This search looked among 14 crystals of space group Aem2 that contain arsenic for one with a lattice parameter a of 8.4823 Å, within 0.0200 Å, calculating one candidate after another with PBEsol in VASP. For all candidates the mean atomic mass was known in advance:

<table>
<tr><th>candidate</th><th>mean atomic mass (u)</th></tr>
<tr><td>Zn2GeSnAs4</td><td>77.7</td></tr>
<tr><td>MgGa2SiAs4</td><td>61.4</td></tr>
<tr><td>CdGeAs2</td><td>83.7</td></tr>
<tr><td>Cd2SiSnAs4</td><td>83.9</td></tr>
<tr><td>MgIn2SnAs4</td><td>84.0</td></tr>
<tr><td>AlIn3AsP3</td><td>67.4</td></tr>
<tr><td>Ga4As2PN</td><td>59.2</td></tr>
<tr><td>Cd2GeSnAs4</td><td>89.5</td></tr>
<tr><td>Al4SbAs2P</td><td>51.3</td></tr>
<tr><td>CdSnAs2</td><td>95.2</td></tr>
<tr><td>GaInAs2</td><td>83.6</td></tr>
<tr><td>CuAg2AsSe4</td><td>83.8</td></tr>
<tr><td>Al2Ga2SbAs2P</td><td>62.0</td></tr>
<tr><td>CdSiAs2</td><td>72.6</td></tr>
</table>

Among crystals of space group Aem2 that contain arsenic, earlier results had shown that the lattice parameter a was mostly larger where the mean atomic mass was higher. The candidates were picked with this in mind.

For Al4SbAs2P, the first candidate, the lattice parameter a came out as 8.1385 Å. Too low, so the search moved to a higher mean atomic mass, choosing AlIn3AsP3 at 67.4 u. It gave 8.2494 Å. This was too low, so a crystal with a higher mean atomic mass came next: Zn2GeSnAs4, whose mean atomic mass was 77.7 u. It gave 8.1309 Å. Against the rule of thumb, Zn2GeSnAs4 took the result further from the target. The mean atomic mass was clearly not the only factor, and the search continued. Being too low, the result pointed to a higher mean atomic mass. CdSnAs2 (95.2 u) was calculated next and gave 8.6237 Å. By a straight line through the last two points, the target lay at a mean atomic mass of about 90.2 u. Among the remaining candidates Cd2GeSnAs4 was nearest (89.5 u) and gave 8.4790 Å. Its result matched 8.4823 Å within the tolerance, which made it the crystal looked for.